Al2GaN3 (Cm): finding the biaxial strain in the (010) plane that gives a chosen mean nearest-neighbour distance

At what biaxial strain in the (010) plane does the mean nearest-neighbour distance of Al2GaN3 (Cm) reach 1.894 Å, within 0.001 Å? Calculations with PET-OMAD-S in UPET answer this question. Calculations can be run only at the settings -1.5, -0.75, 0, +0.75 and +1.5 %.

We begin at +0.75 %. The result is 1.907 Å. The current value is too high. Since stretching a crystal usually moves its atoms apart, the setting should move accordingly. The next run uses -0.75 %. Its value is 1.894 Å. The tolerance is satisfied. The search therefore ends.